The question here is at which share of Al replaced by In the density of AlP (zinc blende) reaches 4.767 g/cm³, within 0.100 g/cm³, and we answer it with r2SCAN calculations in VASP. Now, runs can be done at 0, 25, 50, 75 and 100 %, but not at any other setting.

Our opening run at 0 % yields 2.349 g/cm³. An extreme setting was tried first, and its value is too low. The search therefore moves to the remaining side, starting with 50 %, which yields 3.694 g/cm³. Following a straight line through the last two results lands us near 90 %. Running at the closest setting, 100 %, we get 4.703 g/cm³. This lands close enough to 4.767 g/cm³, so we are done after three runs.